## Locating the biaxial strain in the (001) plane at which NbVP2 (Imm2) reached the desired mean nearest-neighbour distance

The search concerned NbVP2 (Imm2): at which biaxial strain in the (001) plane would its mean nearest-neighbour distance be 2.4126 Å, within 0.0030 Å? It was carried out with PBE in ABINIT 10.8.3. Only the settings -4.5, -3, -1.5 and 0 % were open to calculation.

Starting at 0 %, the calculation gave 2.4484 Å. The current result was too high. As stretching a crystal usually moves its atoms apart, the setting was moved to −1.5 %, where the value came out at 2.4325 Å.

A straight line through the two most recent runs met the target at roughly −3.4 %. Since −3 % was the nearest available setting, it was taken next. It gave 2.4179 Å. The value had moved the right way but not far enough. The next run was made further along, at −4.5 %, and gave 2.4046 Å. −4.5 % and −3 % were neighbouring settings, and the target of 2.4126 Å lay between their results, yet neither came within the tolerance. The closer was −3 %, with 2.4179 Å. A straight line between the two results reached the target at about −3.6 %.